**Biaxial strain in the (0001) plane as a control on the in-plane stress of Si5GeSnC5 (P3m1)**

We want the in-plane stress of Si5GeSnC5 (P3m1) at 3.54 GPa, within 0.40 GPa. Calculations with GFN1-xTB in tblite tell us which biaxial strain in the (0001) plane achieves this. Runs are available at -1, -0.5, +0.5 and +1 % and at no other setting, so the answer must be one of these.

A first calculation at -1 % gives -3.61 GPa.

So far the result is too low. We know that more stretching needs more tensile stress. This points us to +0.5 %, and the run there gives 1.84 GPa.

If we draw a straight line through the last two results, it hits the target near +0.97 %. At +1 %, the nearest setting, we obtain 3.57 GPa.

This result meets the target within the tolerance, and the search ends.